Goal: find one of 10 films that contain germanium with a minimum direct gap of 2.6 eV, within 0.1 eV. Candidates are calculated one by one with PBE+D3(BJ) in CP2K. The table lists the mean nearest-neighbour distance of each candidate from earlier calculations.

<table>
<tr><th>candidate</th><th>crystal structure</th><th>film</th><th>mean nearest-neighbour distance (Å)</th></tr>
<tr><td>SiGeC(010)</td><td>Imm2</td><td>3.4 Å</td><td>1.958</td></tr>
<tr><td>Si2GeC(11-20)</td><td>R3m</td><td>3.5 Å</td><td>1.936</td></tr>
<tr><td>GeO2(0001)</td><td>P3_221</td><td>7.6 Å</td><td>1.775</td></tr>
<tr><td>Ge3Cl(111)</td><td>–</td><td>10 Å, H-capped, Cl at the surface</td><td>2.319</td></tr>
<tr><td>Ge3F(111)</td><td>–</td><td>10 Å, H-capped, F at the surface</td><td>2.110</td></tr>
<tr><td>Ge3Br(111)</td><td>–</td><td>10 Å, H-capped, Br at the surface</td><td>2.396</td></tr>
<tr><td>GeSnPbC(11-20)</td><td>R3m</td><td>8.1 Å</td><td>2.336</td></tr>
<tr><td>Ga2SiGeO7(010)</td><td>Cm</td><td>4.1 Å</td><td>1.787</td></tr>
<tr><td>GeSnO4(100)</td><td>P-42_1m</td><td>9.2 Å</td><td>1.920</td></tr>
<tr><td>Ge3N4(0001)</td><td>P6_3/m</td><td>6.2 Å</td><td>1.799</td></tr>
</table>

Earlier results for films that contain germanium show that those with a larger mean nearest-neighbour distance mostly have a smaller minimum direct gap. This guides the choice.

First we calculate GeSnO4(100). The minimum direct gap is 1.3 eV. Too low. We pick a candidate with a smaller mean nearest-neighbour distance, Ga2SiGeO7(010) (1.787 Å). The result is 0.7 eV. The result for Ga2SiGeO7(010) does not follow the rule of thumb. So mean nearest-neighbour distance does not explain everything. The search continues. As the value was too low, GeO2(0001) was taken next because of its smaller mean nearest-neighbour distance of 1.775 Å. A value of 2.6 eV was obtained. The search is complete. This is the crystal it was looking for.